### Memo: biaxial strain in the (100) plane needed to reach a target density for TaNbAs2 (Imm2)

The task is to locate the biaxial strain in the (100) plane at which TaNbAs2 (Imm2) reaches a density of 9.88 g/cm³, with a tolerance of 0.01 g/cm³. Calculations were done with r2SCAN in VASP. Only the following settings can be checked: 0, +0.8, +1.6 and +2.4 %.

Starting at 0 % yields 10.06 g/cm³. So far the value is too high, and stretching a crystal usually lowers its density. On that basis +0.8 % is next. Outcome: 9.97 g/cm³. On a linear estimate the target lies at about +1.60 %. Running at the nearest available setting, +1.6 %, yields 9.88 g/cm³. This lies within tolerance of the target of 9.88 g/cm³, and the search ends after three runs.